## Finding the biaxial strain in its plane at which GeBiSbTe4 (single layer) reaches a target film height

Which biaxial strain in its plane gives GeBiSbTe4 (single layer) a film height of 11.127 Å, within 0.020 Å? Runs with HSE06 in VASP 6.6.1 are carried out until this is settled. Each run must use one of the following settings: 0, +1.2, +2.4 and +3.6 %.

Starting at 0 %, the value comes out as 11.240 Å. An initial value above the target, obtained at the limit of the range, left settings on only one side to try. Next was +1.2 %: 11.115 Å. With this value the target of 11.127 Å is met within the tolerance, and the search is finished.